Out of 10 crystals that contain potassium, we look for a crystal whose volume per atom comes to 38.5 Å³, allowing 1.0 Å³. Its volume per atom is computed candidate by candidate with r2SCAN+SOC in the unnamed code.

For each candidate, the mean atomic mass is known in advance, as shown in the following table.

| candidate | mean atomic mass (u) |
|---|---|
| K2InBO4 (F-43m) | 33.5 |
| K2ScBO4 (F-43m) | 24.7 |
| K3VO4 (I-42m) | 29.0 |
| K2GaBO4 (F-43m) | 27.8 |
| CsKPdBr4 (Pmmm) | 85.4 |
| K4PbP2 (R-3m) | 60.8 |
| K2TaNbO6 (P4/mmm) | 44.8 |
| KAgPdBr4 (Pmmm) | 81.9 |
| KBiO2 (R-3m) | 70.0 |
| KYF4 (R-3m) | 34.0 |

For crystals that contain potassium, earlier results suggest that the mean atomic mass and the volume per atom tend to rise together: a higher mean atomic mass mostly comes with a larger volume per atom. This guides the choice of candidates.

For the first candidate, KYF4, the volume per atom is found to be 15.8 Å³.

Being below the target, the result points toward a higher mean atomic mass, so we calculate CsKPdBr4 (85.4 u) and find 38.5 Å³.

Because this result meets the target of 38.5 Å³ within the tolerance, this crystal is the one the search was after.